Which of 10 crystals that contain tin has a longitudinal speed of sound of 6.111 km/s, within 0.100 km/s? To find out, we run PBE calculations in VASP 6.6.1, one candidate per run. The table gives the mean atomic mass for all the candidates, known beforehand.

| candidate | structure | mean atomic mass (u) |
|---|---|---|
| TiGe2SnO6 | R3m | 41 |
| MgSnSe2 | P4/mmm | 75 |
| SnPb3Te4 | P4/mmm | 156 |
| Si4SnC5 | I-4m2 | 29 |
| HfSnO3 | cubic perovskite | 69 |
| SnSe | rock salt | 99 |
| CaCdSn2O6 | R3 | 49 |
| Si6SnC | R3m | 37 |
| Si4GeSn | P3m1 | 51 |
| Sn2SeS | R-3m | 87 |

So for crystals that contain tin, earlier results say the mean atomic mass and the longitudinal speed of sound mostly move in opposite directions. A higher mean atomic mass tends to mean a lower longitudinal speed of sound, and we pick on that basis.

Starting with Si4SnC5, we get a longitudinal speed of sound of 9.729 km/s. The result exceeds the target, and the search turns to a higher mean atomic mass. The choice is SnSe, at 99 u, which yields 3.838 km/s. Below the target. Next is Si4GeSn, whose mean atomic mass is lower at 51 u, giving 6.133 km/s. That matches 6.111 km/s, so the search ends here after three runs.